**Adjusting share of In replaced by Al to reach a target longitudinal speed of sound in InP (zinc blende)**

Using PBEsol in GPAW 26.7.0, runs on InP (zinc blende) are made at several values of share of In replaced by Al until the longitudinal speed of sound comes to 5.369 km/s, within 0.200 km/s. It should be recorded that runs were possible at 0, 25, 50, 75 and 100 % and at no other settings.

The first run, at 75 %, gave 6.680 km/s.

As the value is too high and the direction is not yet known, a second point was calculated at 50 %. The result was 5.867 km/s.

According to a linear estimate based on the last two runs, the target lies at about 35 %. The nearest possible setting is 25 %, and it gave 5.277 km/s.

This result falls within the accepted tolerance around the target of 5.369 km/s. No further setting was tested.